Finding the biaxial strain in the (001) plane that gives Nb3W3C5 (Cm) a chosen density

Using r2SCAN in VASP 6.6.1, we look for the biaxial strain in the (001) plane at which Nb3W3C5 (Cm) has a density of 11.257 g/cm³, give or take 0.020 g/cm³. The available settings are -1.6, -0.8, 0, +0.8 and +1.6 %. Calculations at any other setting cannot be requested.

We start at 0 % and obtain 11.492 g/cm³.

The current value is too high. Since stretching a crystal usually lowers its density, the next setting has to lie on the side that corrects this, which is +0.8 %. It gives 11.375 g/cm³.

A linear estimate based on the last two runs points to about +1.61 %. At +1.6 %, the closest setting available, we obtain 11.258 g/cm³.

Since this is close enough to 11.257 g/cm³, within the tolerance, no further runs are needed. The search took three runs in total.